Which of 9 crystals of space group P2_1/c has a minimum direct gap of 1.461 eV, within 0.100 eV? To answer this, we run PBEsol calculations in VASP, one candidate at a time. The following table shows the formation energy of the candidates, which earlier calculations provide.

```
candidate  formation energy (eV/atom)
KSb                           -0.4160
BiSbO4                        -1.3600
YScAl2O6                      -3.1852
Zn2SiSnO6                     -1.8752
RuSbS                         -0.5308
ZrSe2                         -1.2754
LiBO2                         -2.4460
NaBO2                         -2.2810
MgSc2GeO6                     -2.9251
```

To choose the next candidate, I rely on earlier results for crystals of space group P2_1/c: those with a higher formation energy mostly have a smaller minimum direct gap. For the first candidate, RuSbS, we obtain 1.094 eV. With the result below the target, we turn to a lower formation energy. The candidate ZrSe2 has a formation energy of -1.2754 eV/atom and gives 0.532 eV. The rule of thumb fails for ZrSe2, whose result lies further from the target. Clearly the formation energy does not tell the whole story, and the search goes on. Because the result is too low, we move to a lower formation energy and choose Zn2SiSnO6 (-1.8752 eV/atom). Its result is 2.153 eV. A straight line through the last two results places the target at a formation energy of about -1.6191 eV/atom. Of the remaining candidates, BiSbO4 comes closest (-1.3600 eV/atom), and it gives 1.438 eV. That is close enough to 1.461 eV, and the search ends with this crystal.